### Selecting one of the films that contain ruthenium by its surface energy

The question is which of the 11 films that contain ruthenium reaches a surface energy of 1.51 J/m² within 0.07 J/m². Each candidate gets its own calculation with PBEsol in VASP 6.6.1. The candidates and their mean nearest-neighbour distances from earlier calculations are listed in the table.

```
candidate       crystal structure    film  mean nearest-neighbour distance (Å)
Ga2RhRu(110)              Heusler  10.6 Å                                 2.55
Al4CoRu(11-20)               R-3m   4.0 Å                                 2.34
NbAlCoRu(110)                P4mm   4.3 Å                                 2.46
RuSe2(001)                   Pa-3   9.0 Å                                 2.39
Co2Ru(0001)             CdI2 type   6.1 Å                                 2.50
NiRuMo(001)                  C2/m   6.0 Å                                 2.46
RuO2(100)                  rutile   6.7 Å                                 1.91
IrRuO4(010)                  Cmmm   6.3 Å                                 1.94
NbAl2Ru(100)                I-4m2   7.9 Å                                 2.58
PtRu3(100)                   Imm2   6.8 Å                                 2.57
RuMo(100)                      C2  10.5 Å                                 2.56
```

The candidates are films that contain ruthenium. In earlier results for such crystals, a larger mean nearest-neighbour distance mostly went with a higher surface energy. This rule guides the search. The search starts with RuMo(100). The result is 3.07 J/m². The result lies above the target. Next is IrRuO4(010), with a smaller mean nearest-neighbour distance of 1.94 Å. It gives 1.46 J/m². This is the crystal sought. The search took two runs.